### Screening films with (10-10) faces that contain phosphorus for their ionisation energy

We look among 9 films with (10-10) faces that contain phosphorus for one with an ionisation energy of 5.62 eV, within 0.10 eV. The ionisation energy is calculated with HSE06@PBE in GPAW 26.7.0, one candidate after another. The atomic positions and cell shapes had already been relaxed with PBEsol before the present calculations. As a starting point, earlier calculations supply the band gap of each candidate, summarised below.

| candidate | crystal structure | film | band gap (eV) |
|---|---|---|---|
| CaLiP(10-10) | P-62m | 12.0 Å | 1.571 |
| Al6SbAs3P2(10-10) | P31m | 6.0 Å | 1.516 |
| GaP(10-10) | wurtzite | 10.0 Å | 2.133 |
| BaP2C(10-10) | R-3m | 9.0 Å | 1.405 |
| Al3In3SbAs3P2(10-10) | P31m | 12.4 Å | 1.728 |
| BaNaP(10-10) | P-62m | 13.6 Å | 1.192 |
| AlP(10-10) | wurtzite | 16.7 Å | 2.566 |
| InP(10-10) | wurtzite | 10.8 Å | 1.687 |
| Ga3As2P(10-10) | P6_3mc | 6.8 Å | 1.824 |

The search is guided by a trend seen in earlier results for films with (10-10) faces that contain phosphorus, namely that those with a larger band gap mostly also have a higher ionisation energy.

1. Our first calculation is for AlP(10-10), and the result is 6.16 eV.
2. Since the value is too high, we choose GaP(10-10), which has a smaller band gap of 2.133 eV. The calculation yields 5.66 eV.

This crystal therefore meets the target of 5.62 eV within the tolerance, and the search ends after two runs.